Which of these 15 crystals that contain tellurium has a band gap of 1.90 eV, within 0.10 eV? I calculated the band gap one candidate at a time with PBE0@PBE in GPAW 26.7.0. Structures: relaxed earlier with PBE, then used as they were.

Known mean atomic mass for all candidates:

```
candidate    structure  mean atomic mass (u)
TlSbTe2           R-3m                 145.3
Na2TeO4           Fddd                  33.9
ZnCd4Te5          Imm2                 115.3
TeO2        P2_12_12_1                  53.2
Sr2TeO            R-3m                  79.7
ZnCdTe2           Pmm2                 108.2
MgTe         rock salt                  76.0
Rb2TeF6          Fm-3m                  45.8
SrMgTeSe           R3m                  79.6
GeSn2Te2Se        P3m1                 107.4
Cd4HgTe5          Imm2                 128.8
AlGaAg2Te4         I-4                 102.9
Mg3ZnTe4         P-43m                  81.1
Rb2TeBr6         Fm-3m                  86.4
Zn3CdTeSe3        Pmm2                  84.1
```

Earlier results for crystals that contain tellurium show that those with a higher mean atomic mass mostly have a smaller band gap. That guides which candidate to try.

1. First candidate: ZnCdTe2. Its band gap comes out at 2.21 eV.
2. That's too high, so next is a crystal with a higher mean atomic mass: ZnCd4Te5, at 115.3 u. It gives 1.96 eV.

This crystal fits the target of 1.90 eV. The search ends here.